### Finding the share of Ni replaced by Co that gives Ni3Cu (R-3m) a chosen volume per atom

This search concerns Ni3Cu (R-3m). We want its volume per atom to come to 11.082 Å³, within 0.006 Å³, by choosing the share of Ni replaced by Co. Each setting is calculated with PET-OMat-S in UPET. Only a fixed set of settings is available. These are 0, 16.7, 66.7, 83.3 and 100 %.

We begin with 0 %. This gives 10.982 Å³. The first run was made at an extreme setting. Its result was too low. That leaves only the settings on one side. The next choice is 16.7 %, which gives 11.003 Å³. A straight line through the last two runs reaches the target at about 80 %. The nearest available setting is 83.3 %. It gives 11.079 Å³. This result matches 11.082 Å³ within the tolerance. So the search is complete.